At which share of Se replaced by S does the lattice parameter c of WMo3Te2Se6 (Pm) reach 13.0800 Å, within 0.0080 Å? I answer this with PBE+D3(BJ) calculations in VASP 6.6.1. The available settings are 0, 33.3, 50, 83.3 and 100 %, and I have no runs between them.

At 50 %, the first result is 12.9110 Å. As the value is too low and one run leaves the direction open, my second run is at 100 %, with 12.8255 Å. Since the last step led away from the target, I switch to 33.3 % on the other side and obtain 13.0756 Å. It meets the target of 13.0800 Å within the tolerance, so I made no further runs.